**A target shear modulus among crystals of space group P4/mmm**

Among 15 crystals of space group P4/mmm, we look for a shear modulus of 64.35 GPa with a tolerance of 3.00 GPa. The shear modulus of each candidate is calculated with MACE-MPA-0 in MACE 0.3.16, one at a time. Earlier calculations give the mean nearest-neighbour distance of each candidate, as listed below.

| candidate | mean nearest-neighbour distance (Å) |
|---|---|
| Ba2TiTaO6 | 2.186 |
| NaLaRu2O6 | 2.127 |
| HfAl2SnO6 | 1.995 |
| CoCu | 2.481 |
| CoNiSn4 | 2.694 |
| Co2NiRuSi8 | 2.334 |
| ZrZn4Bi2P2 | 2.572 |
| V13Cu3 | 2.553 |
| ZrHfV2N4 | 2.172 |
| Ba4Zr5PbO15 | 2.295 |
| Al4CoPt | 2.478 |
| Fe2CoNi4Pd | 2.511 |
| TiTaC2 | 2.195 |
| MnGe3TeSe3 | 2.838 |
| Ca2SnPbO6 | 2.226 |

Among crystals of space group P4/mmm, a larger mean nearest-neighbour distance mostly goes with a lower shear modulus, as earlier results show. We use this to choose among the candidates.

Candidate 1 is CoNiSn4, with a calculated shear modulus of 33.49 GPa.

To raise the result, we choose a smaller mean nearest-neighbour distance. The candidate V13Cu3 (2.553 Å) gives 52.42 GPa.

Linear estimate: a mean nearest-neighbour distance of about 2.464 Å. Nearest candidate left: Al4CoPt, with 2.478 Å. Result: 60.85 GPa.

This is too low, so the next candidate should have a smaller mean nearest-neighbour distance. We take Co2NiRuSi8, whose mean nearest-neighbour distance is 2.334 Å. It gives 45.38 GPa.

The result for Co2NiRuSi8 moved away from the target, against the rule of thumb. So the mean nearest-neighbour distance does not decide everything. The search continues. To raise the result, we choose a smaller mean nearest-neighbour distance. The candidate Ca2SnPbO6 (2.226 Å) gives 66.05 GPa.

No further crystals need to be checked, because this result is within the tolerance. This crystal is the one that was looked for.